Determination of the thickness of a film with (110) faces required for a target minimum direct gap in CdS (zinc blende)

For CdS (zinc blende), the thickness of a film with (110) faces required to bring the minimum direct gap to 1.61 eV, within 0.01 eV, was established by a series of LDA calculations with GPAW 26.7.0. All calculations were performed on geometries previously relaxed with PBEsol. No runs are possible at settings other than 6.2, 8.3, 10.4 and 12.5 Å.

A first run at 12.5 Å gave 1.33 eV. The first run was performed at an end of the range of settings and fell short of the target. The remaining candidates therefore lay on one side only, and the calculation was repeated with 10.4 Å, giving 1.40 eV. As the target had not yet been reached, the setting was moved further to 6.2 Å, where 1.61 eV was obtained. This result agrees with the target within the tolerance, so that no further runs were required.